At which strain along [001] under uniaxial stress does GaSb (zinc blende) have a band gap of 0.293 eV? We accept a deviation of 0.009 eV. The calculations use r2SCAN+rVV10 in VASP 6.6.1. You can run the calculation at 0, +1, +2 and +3 %, but at no other setting.

The search starts at +1 %, with a result of 0.421 eV.

The result is above the target. To find the direction, we run at 0 %. This gives 0.478 eV.

A straight line through the last two runs reaches the target at about +3.2 %. The nearest available setting is +3 %. It gives 0.296 eV.

The result is within the tolerance. The search is done.